Which of 11 crystals of space group P-3m1 that contain sulfur has a band gap of 0.59 eV, within 0.05 eV? We calculate the band gap one candidate at a time with r2SCAN+rVV10 in the unnamed code. The table below lists the volume per atom for every candidate, taken from earlier calculations.

| candidate | volume per atom (Å³) |
|---|---|
| HfSeS | 23.77 |
| Ga2CuS4 | 19.55 |
| Nb2SnS6 | 20.68 |
| TiSnS4 | 21.28 |
| In2SeS | 27.95 |
| CrGa2S4 | 20.20 |
| In2Ge2S5 | 21.99 |
| Hf3TiS8 | 21.63 |
| Hg2PbSe2S | 23.95 |
| ZrHf3S8 | 22.50 |
| Sn2SeS3 | 23.93 |

In earlier results for crystals of space group P-3m1 that contain sulfur, volume per atom and band gap mostly rise together: a larger volume per atom tends to mean a larger band gap.

The first candidate is Nb2SnS6, with a band gap of 0.00 eV. With the result below the target, the next choice is HfSeS, which has a larger volume per atom of 23.77 Å³. Its result is 0.60 eV. That meets the target of 0.59 eV, and this crystal is the one we were after.